We want the strain along [0001] under uniaxial stress at which ScTe (NiAs type) has a product of resistivity and mean free path of 16.3 ×10⁻¹⁶ Ω m², give or take 0.1 ×10⁻¹⁶ Ω m². To find it we run PBEsol calculations with the unnamed code. We're limited here, because the only settings available for a run are -2.4, -1.2, 0, +1.2 and +2.4 %.

Our opening run at -1.2 % yields 18.0 ×10⁻¹⁶ Ω m².

We're too high, and we need a second point to see the trend, so we run at 0 %. The result is 17.4 ×10⁻¹⁶ Ω m².

Drawing a straight line through the last two points puts the target near +2.2 %, so we go to +2.4 %, the closest available setting, and get 16.3 ×10⁻¹⁶ Ω m².

That is within the tolerance of the target, so the search stops here.